### A search of crystals that contain indium for a given transverse speed of sound

The task is to find, among 12 crystals that contain indium, one with a transverse speed of sound of 1.88 km/s, within 0.09 km/s. Candidates are calculated one by one with PET-OMat-S in UPET. The mean nearest-neighbour distance of every candidate has been calculated before. These values appear in the table.

| candidate | structure | mean nearest-neighbour distance (Å) |
|---|---|---|
| In2AsP | I-42d | 2.6099 |
| InTe | rock salt | 3.1463 |
| ScGa2InB4N8 | C2 | 1.7155 |
| Ga5InP6 | Pmm2 | 2.3972 |
| Cs2NaInF6 | Fm-3m | 2.3693 |
| InTlTe2 | I4/mcm | 3.0594 |
| In2AsP | R-3m | 2.7962 |
| In2O3 | Fdd2 | 2.1319 |
| Al3InCu2Au2Te8 | C2 | 2.6526 |
| In2Ni3Bi2 | C2/m | 2.6380 |
| NaSrInHg | P4/mmm | 3.3802 |
| VIn3O6 | R3 | 2.1005 |

Earlier work on crystals that contain indium links mean nearest-neighbour distance to transverse speed of sound. A larger mean nearest-neighbour distance mostly comes with a lower transverse speed of sound. The choice of candidates follows this.

For the first candidate, InTe, the transverse speed of sound is 1.70 km/s. Below target. We move to a smaller mean nearest-neighbour distance and calculate InTlTe2, at 3.0594 Å. This gives 1.06 km/s. The result for InTlTe2 moved away from the target, against the rule of thumb. So the mean nearest-neighbour distance is not all that counts. The search continues. Since the result is too low, the next choice is Al3InCu2Au2Te8, with a smaller mean nearest-neighbour distance of 2.6526 Å. The calculation gives 1.76 km/s. By a linear estimate, the target corresponds to a mean nearest-neighbour distance of about 2.5829 Å. Among those left, In2AsP (I-42d) (2.6099 Å) is closest. The calculation gives 2.41 km/s. Too high. Next comes In2Ni3Bi2, whose mean nearest-neighbour distance is larger at 2.6380 Å. Its result is 1.82 km/s. Its result meets the target of 1.88 km/s. This crystal is the answer.